Using VASP with PBEsol, several runs were made to find the biaxial strain in the (001) plane at which WSnO5 (Pm) has an in-plane stress of −1.50 GPa, allowing a difference of 0.30 GPa. It should be kept in mind that runs are possible only at -1, -0.5, +0.5 and +1 %.

Starting at +1 %, the calculated value is 2.63 GPa. Because more stretching needs more tensile stress, and the value at this point is too high, it makes sense to move to +0.5 %. This run gave 1.30 GPa. From the last two runs, a straight line would reach the target near −0.55 %. Since the nearest available setting is −0.5 %, the next run uses it and gives −1.45 GPa. This result is close enough to the target of −1.50 GPa, and the search stops after three runs.